A crystal with an effective hole mass of 0.235 mₑ, to within 0.050 mₑ, is to be found among 8 crystals of two elements. Each candidate is calculated in turn with GLLB-SC in GPAW 26.7.0. The structures used here were obtained beforehand by relaxation with r2SCAN. For each candidate, the minimum direct gap had already been calculated. These values are collected in the table below.

| candidate | structure | minimum direct gap (eV) |
|---|---|---|
| AlP | zinc blende | 4.735 |
| GeTe | P6_3/mmc | 0.636 |
| SnO2 | P4_2/nmc | 3.096 |
| SnTe | P6_3/mmc | 0.905 |
| KI | rock salt | 7.312 |
| Li2O | antifluorite | 9.294 |
| Hf3N4 | I-43d | 3.762 |
| SrS | rock salt | 5.425 |

The choice was guided by earlier results for crystals of two elements, in which the effective hole mass is mostly larger where the minimum direct gap is larger.

For the first candidate, SnO2, a value of 1.399 mₑ is found. The last value lies above the target. Moving to a smaller minimum direct gap, GeTe (0.636 eV) is calculated, and 0.088 mₑ is obtained. A straight line through the last two results puts the target at a minimum direct gap of about 0.912 eV. Of the remaining candidates, SnTe comes closest with 0.905 eV, and it gives 0.116 mₑ. For the minimum direct gap, the data obtained so far and the rule guiding the search place the wanted crystal between 0.905 eV and 3.096 eV. No untried candidate is found in this range, and the search is therefore closed without a match. Across three runs, the result nearest to 0.235 mₑ was recorded for SnTe, at 0.116 mₑ.